**Tuning the volume per atom of Pd2As (Cmc2_1) by biaxial strain in the (001) plane**

The aim was to find the biaxial strain in the (001) plane at which the volume per atom of Pd2As (Cmc2_1) reached 15.806 Å³, within 0.020 Å³. This was done with PBE calculations in VASP. Runs were possible at -1.5, -0.75, 0, +0.75 and +1.5 % and at no intermediate or further settings.

The first run, at 0 %, gave 15.917 Å³.

The value so far was too high. Since stretching a crystal usually gives it more volume, the next run used -0.75 %, which gave 15.809 Å³.

That value was close enough to 15.806 Å³, and no further runs were made. In total the search took two runs.